## Screening crystals of space group I4/mmm that contain germanium for a target c-axis phonon-limited resistivity at 300 K

The task is to find, among 8 crystals of space group I4/mmm that contain germanium, a crystal with a c-axis phonon-limited resistivity at 300 K of 8.43 μΩ cm. The tolerance is 0.50 μΩ cm. The calculations use PBEsol in the unnamed code, one candidate at a time. The following table lists the Drude plasma energy of the candidates. Each value is taken from earlier calculations.

| candidate | Drude plasma energy (eV) |
|---|---|
| Cu3Ge | 7.025 |
| SrPd2Ge2 | 5.423 |
| MoGe2 | 2.526 |
| CaCu2Ge2 | 6.043 |
| Pt2Ge | 7.017 |
| SrAg2Ge2 | 5.486 |
| LaRh2Ge2 | 3.984 |
| LaRu2Ge2 | 4.125 |

Among crystals of space group I4/mmm that contain germanium, a higher Drude plasma energy mostly goes with a lower c-axis phonon-limited resistivity at 300 K. Earlier results show this. We use it to choose the next candidate.

The first candidate is Pt2Ge. Its c-axis phonon-limited resistivity at 300 K comes out at 4.60 μΩ cm.

Since the result is too low, the next candidate has a lower Drude plasma energy. It is CaCu2Ge2, whose Drude plasma energy is 6.043 eV. The calculation gives 7.00 μΩ cm.

A linear estimate suggests a Drude plasma energy of about 5.463 eV. No remaining candidate is closer to this than SrAg2Ge2, at 5.486 eV. The calculation gives 8.16 μΩ cm.

The result lies within the tolerance. So this is the crystal sought.